# Finding a set linear thermal expansion coefficient at 300 K among crystals of space group P4/mmm

Among 9 crystals of space group P4/mmm, which one has a linear thermal expansion coefficient at 300 K of 17.4 ×10⁻⁶/K, within 1.0 ×10⁻⁶/K? PET-OMAD-S calculations in UPET are run for one candidate at a time.

From earlier calculations, the candidates have the following values of bulk modulus.

| candidate | bulk modulus (GPa) |
|---|---|
| NaAgCl2 | 42.00 |
| Hf3TiN4 | 247.96 |
| ScInN2 | 181.69 |
| Cd3SnSe4 | 63.71 |
| CuAu | 154.64 |
| Ag2BrCl | 51.77 |
| K2HF | 20.66 |
| TaCo2Ir | 281.66 |
| Ba2SeS | 39.90 |

For crystals of space group P4/mmm, earlier results indicate that the linear thermal expansion coefficient at 300 K is mostly smaller where the bulk modulus is higher. The search uses this to decide which candidate to try.

The first candidate is ScInN2. Its linear thermal expansion coefficient at 300 K is 10.4 ×10⁻⁶/K. Too low, so the search moves to a lower bulk modulus. Cd3SnSe4 has 63.71 GPa and gives 17.9 ×10⁻⁶/K. This is the crystal searched for. The search ends.